## The elastic constant C44 of crystals of space group R3 compared with a target value

The task is to find, among 14 crystals of space group R3, one with an elastic constant C44 of 101.9 GPa, to within 3.0 GPa. Each candidate is calculated separately with PET-OMat-S+D3(BJ) in UPET. The following table collects the mean nearest-neighbour distance of the candidates from earlier calculations.

| candidate | mean nearest-neighbour distance (Å) |
|---|---|
| SnPbBr6 | 2.70 |
| Li2WSnO6 | 1.95 |
| TiPbBr6 | 2.58 |
| AlGa7As6P2 | 2.40 |
| Y4AlGaN6 | 2.05 |
| AlGa4InSb6 | 2.67 |
| Hf3SeS5 | 2.55 |
| BiSbI6 | 3.04 |
| Li2ZrSeO6 | 1.87 |
| Zr3Ge3N8 | 1.90 |
| Sn3SeS5 | 2.59 |
| ScAlCl6 | 2.36 |
| AlGa2InS6 | 2.40 |
| Hf3Si3N8 | 1.80 |

To choose among the candidates, we use what earlier results for crystals of space group R3 show: a larger mean nearest-neighbour distance mostly comes with a lower elastic constant C44. For AlGa2InS6, the first candidate, the calculated elastic constant C44 is 20.8 GPa. Since the result lies below the target, we turn to a crystal with a smaller mean nearest-neighbour distance. This is Li2ZrSeO6, at 1.87 Å, and it gives 100.5 GPa. This crystal meets the target of 101.9 GPa, and the search stops after two runs.